## Picking one crystal from crystals that contain nitrogen by its estimated Vickers hardness

Goal: find which of 12 crystals that contain nitrogen has an estimated Vickers hardness of 7.0 GPa, within 0.7 GPa. The estimated Vickers hardness is calculated for one candidate at a time with PBEsol in VASP 6.6.1. The candidates, with formation energy as known from earlier calculations:

```
candidate  structure  formation energy (eV/atom)
Al5GaN6           Pm                      −1.350
Si5SnN8          I-4                      −0.889
GaIn2N3         P3m1                      −0.154
GaB2PN2        I-4m2                      −0.396
Sn3N4          I-43d                       0.192
AlB2PN2        I-4m2                      −0.684
Ga3P2N          P3m1                      −0.254
Ga3As2N        I-4m2                      −0.162
Ga3InN4        P-43m                      −0.429
GaN         wurtzite                      −0.627
SiSn2N4       spinel                      −0.181
Al2GaBN4       I-42m                      −1.112
```

The choice follows earlier results for crystals that contain nitrogen: those with a higher formation energy mostly have a lower estimated Vickers hardness.

1. Starting with Sn3N4: 6.0 GPa.
2. To raise the result, the next crystal has a lower formation energy: Ga3As2N, at −0.162 eV/atom. Its calculation gives 7.3 GPa.

Ga3As2N meets the target with 7.3 GPa, after two runs.